Among 13 sheets that contain selenium, a crystal with an interlayer binding energy of 0.3460 J/m² within 0.0100 J/m² is sought. The interlayer binding energy is calculated for one candidate at a time, with PBE+D3(BJ) in GPAW. Values of layer spacing from earlier calculations are available for all candidates. They are given below.

```
candidate	form	layer spacing (Å)
Al2SeS	parallel, Se over Al	8.02
HfSeS	turned 180°, S over S	6.04
Ga2SeS	parallel, Se over S	8.49
SnSeS	parallel, Se over Se	5.92
GaSbSe2S	turned 180°, Se over Sb	9.20
MoTeSe	parallel, Se over a hollow	6.63
TiSeS	parallel, S over Ti	6.00
NbSe2	turned 180°, Se over Se	6.75
GaInSe2	turned 180°, Se over Se	8.87
BiSbTe2Se	parallel, Te over Te	10.93
TaSeS	parallel, Se over a hollow	6.12
Bi2TeSe2	parallel, Se over Bi	10.07
PtSe2	parallel, Se over Pt	5.58
```

Among sheets that contain selenium, a larger layer spacing has mostly gone with a lower interlayer binding energy in earlier results. The choice of candidate is guided by this.

Calculation of the first candidate, MoTeSe, yields 0.5544 J/m². A larger layer spacing is sought because the last value is too high. The candidate GaSbSe2S (9.20 Å) is taken and gives 0.3441 J/m². The target of 0.3460 J/m² is met, so this is the crystal that was looked for.